At which biaxial strain in the (001) plane does the volume per atom of Al3GaSb2As2 (Fmm2) reach 26.96 Å³, within 0.03 Å³? Calculations with PBE in GPAW answer this. Results can be obtained at -0.8, 0, +0.8 and +1.6 % only.

The first run, at 0 %, gives 26.75 Å³. So far the value is too low. It is known that stretching a crystal usually gives it more volume. This points to +0.8 % as the next setting. The result is 26.97 Å³. This matches the target of 26.96 Å³ within the tolerance. The search stops here. An exact value of 26.96 Å³ would lie at about +0.764 %, by interpolation between the runs.